Question: at which isotropic strain does the shortest interatomic distance of Ni (fcc) reach 2.520 Å, within 0.010 Å? Calculations with PBE in the unnamed code answer it. The calculations can be done at -5.54, -4.87, -4.79, 0, +1.14, +3.67 and +4.54 % and at no other setting.

Start at 0 %. Result: 2.489 Å. Because stretching the lattice lengthens the bonds and the current value is too low, the next setting to try is +1.14 %. This yields 2.518 Å. The tolerance is met. The search stops here.